At which biaxial strain in the (001) plane does the density of SnO2 (rutile) come to 6.35 g/cm³, within 0.03 g/cm³? This question is addressed by RPBE calculations performed with VASP 6.6.1. The settings considered here are limited to -3, -1.5, 0, +1.5 and +3 %.

An initial run at 0 % yields 6.49 g/cm³. The result to date is too high. It is established that stretching a crystal usually lowers its density, so the search continues with +3 %, for which a value of 6.22 g/cm³ is obtained. A linear estimate based on the last two runs places the target near +1.6 %. The closest setting available is +1.5 %, which yields 6.35 g/cm³. Agreement with 6.35 g/cm³ is thus achieved within the tolerance, concluding the search after three runs.